## The transverse speed of sound of crystals of space group I4/mmm: a search for a target value

Here we search among crystals. There are 12 crystals of space group I4/mmm to choose from. We want a transverse speed of sound of 2.54 km/s (within 0.10 km/s). Each calculation uses VASP with PBE and covers one candidate. Each candidate's mean atomic mass is known in advance. The table gives it:

| candidate | mean atomic mass (u) |
|---|---|
| Sr4As2O | 73.8 |
| BaZn2B2 | 57.9 |
| VAl3 | 33.0 |
| Ba2PbO4 | 78.0 |
| TaNb2 | 122.3 |
| Pd2Si | 80.3 |
| TiH2 | 16.6 |
| TiAl2Co2 | 43.9 |
| CrN | 33.0 |
| Fe | 55.8 |
| Ba2TiO4 | 55.2 |
| Zr2Zn | 82.6 |

Among crystals of space group I4/mmm, a higher mean atomic mass mostly goes with a lower transverse speed of sound. This guides our choice.

The first candidate is Fe. Its transverse speed of sound comes out at 3.71 km/s.

Since the value exceeds the target, the next candidate should have a higher mean atomic mass. This is Zr2Zn, at 82.6 u, which yields 2.29 km/s.

A linear estimate from the last two results points to a mean atomic mass near 77.9 u. The closest remaining candidate is Ba2PbO4, with 78.0 u. Its result is 2.47 km/s.

We have found the crystal we were looking for. The search is over.